## Setting the lattice parameter c of GaAlAs2 (Pmn2_1) through the share of As replaced by P

Calculations with PBEsol in Quantum ESPRESSO are used to find at which share of As replaced by P the lattice parameter c of GaAlAs2 (Pmn2_1) comes to 5.586 Å, within 0.010 Å. The choice of setting is limited to 0, 25, 50, 75 and 100 %.

The search begins at 0 %, which gives 5.664 Å. The first run used a setting at one end of the range. Its result was too high. Only settings on one side remain, so the next run uses 25 %. It gives 5.608 Å.

The step helped but was not enough. A run further on, at 75 %, gives 5.499 Å. The target is bracketed by 25 % and 75 %. A run at 50 %, in between, gives 5.556 Å. Between 25 % and 50 % there is no further setting to try. Their results enclose 5.586 Å, yet neither is within the tolerance. The closer one is 25 %, at 5.608 Å. A linear estimate places the target near 36 %.

The table below lists all runs in the order they were made.

| share replaced (%) | c (Å) |
|---|---|
| 0 | 5.664 |
| 25 | 5.608 |
| 75 | 5.499 |
| 50 | 5.556 |